The aim here is to find the strain along [111] under uniaxial stress at which GaP (zinc blende) has a density of 3.992 g/cm³, to within 0.005 g/cm³, using PET-OMat-S in UPET. Runs are only possible at the following settings: -2, -1, 0, +1 and +2 %.

A first calculation at +2 % yields 3.954 g/cm³.

It is well established that stretching a crystal usually lowers its density. With the current value too low, the sensible next choice is +1 %, and it yields 3.981 g/cm³.

The last step went the right way but not far enough, so we continue to 0 %. It gives 4.008 g/cm³.

The search ends without a setting that meets the tolerance. The target of 3.992 g/cm³ lies between the results for 0 % and +1 %, two neighbouring settings, but neither is close enough. The nearer of the two is +1 %, with 3.981 g/cm³, and a straight line between the two results reaches the target at about +0.6 %.

For reference, every run described above is collected in the following table, in the order it was carried out.

```
strain (%)	density (g/cm³)
2	3.954
1	3.981
0	4.008
```